## Screening of films that contain antimony for a set ionisation energy

Here, 11 films that contain antimony are candidates, and the task is to find one whose ionisation energy is 4.98 eV, within 0.03 eV. Ionisation energy is calculated for each in turn with r2SCAN in the unnamed code.

For the candidates, earlier calculations provide the mean nearest-neighbour distance listed here.

```
candidate,crystal structure,film,mean nearest-neighbour distance (Å)
Ga2In2SbAsN2(11-20),–,"7 Å, Sb at the surface",2.17
Al2Ga3SbP4(11-20),R3m,5.9 Å,2.37
CuSbS2(100),Pnma,6.0 Å,2.36
Al2Ga3InSb6(010),Cm,6.6 Å,2.67
Ga3Sb2P(010),Imm2,6.2 Å,2.47
ZnSb(001),Pbca,12.1 Å,2.60
GaAlSb2(110),I-42d,13.0 Å,2.65
RbSbF6(11-20),R-3,15.5 Å,2.02
Sr2GaSbO6(100),I4/m,5.5 Å,1.99
GaInSbAs(11-20),R3m,6.6 Å,2.57
Ge2BiSbTe5(010),Cm,6.1 Å,2.77
```

For films that contain antimony, earlier results indicate that the ionisation energy is mostly lower where the mean nearest-neighbour distance is larger, which informs the choice of candidate. For the first candidate, Ge2BiSbTe5(010), the result is 4.72 eV. Since the result is too low, Al2Ga3InSb6(010) is chosen for its smaller mean nearest-neighbour distance (2.67 Å). It gives 4.93 eV. Using a straight line through the last two results, the target mean nearest-neighbour distance is about 2.65 Å. Among the remaining candidates GaAlSb2(110) is closest, at 2.65 Å, and yields 4.89 eV. The result for GaAlSb2(110) moved away from the target, against the rule of thumb, so mean nearest-neighbour distance is not all that counts. The search goes on. Since the result is too low, ZnSb(001) is chosen for its smaller mean nearest-neighbour distance (2.60 Å). It gives 4.70 eV. Contrary to the rule of thumb, the value for ZnSb(001) is further from the target, so more than mean nearest-neighbour distance matters. The search proceeds. GaInSbAs(11-20) follows, as its mean nearest-neighbour distance of 2.57 Å is smaller and the last result was too low. The result is 4.99 eV. With the target of 4.98 eV met within the tolerance, this crystal is the one that was looked for.